# Finding the shear strain between [11-20] and [0001] that gives Co2NiSiGe (P3m1) a target mean nearest-neighbour distance

Calculations with PET-MAD-S 1.6 in UPET 0.3.1 are used to find the shear strain between [11-20] and [0001] at which Co2NiSiGe (P3m1) has a mean nearest-neighbour distance of 2.324 Å, within 0.001 Å. Only the settings 0, +2.25, +4.5 and +6.75 % are supported for runs.

The initial run is made at +6.75 % and gives 2.317 Å. With the first run at an end of the range and its value too low, only one direction is left to explore. The workflow continues with +2.25 %: 2.326 Å. With the target bracketed by +2.25 % and +6.75 %, the search continues at +4.5 %, which gives 2.324 Å. That lies within the tolerance, which ends the search.